At which pressure does the lattice parameter a of Ca2N (R-3m) reach 3.58 Å, within 0.01 Å? Calculations with PBE in SIESTA answer this. The calculations can be done at 0, 1, 2 and 3 GPa only.

The first run, at 0 GPa, gives 3.60 Å.

The value so far is too high. It is known that pressure usually shortens the lattice parameters. The next run therefore used 2 GPa and gave 3.55 Å.

The last two runs define a straight line. It meets the target near 0.8 GPa. The nearest setting we can use is 1 GPa, which gives 3.57 Å.

This meets the target of 3.58 Å within the tolerance. The search ends after three runs.